This section asks what biaxial strain in the (110) plane brings the strain normal to the plane of HfC (rock salt) to 0.53 %. A tolerance of 0.05 % applies, and the calculations use PBEsol in the unnamed code. The accessible settings are limited to -1, -0.5, +0.5 and +1 %.

The first setting tried is +1 %. It gives -0.49 %. Because a crystal that is stretched in a plane usually gets thinner across it, the search can respond to a value that is too low in a definite way. It continues with +0.5 %. That run gives -0.25 %.

The last two runs define a straight line that meets the target at roughly -1.13 %. The setting -1 % lies closest to this. It gives 0.52 %. This lies within the tolerance of the target, and the search ends.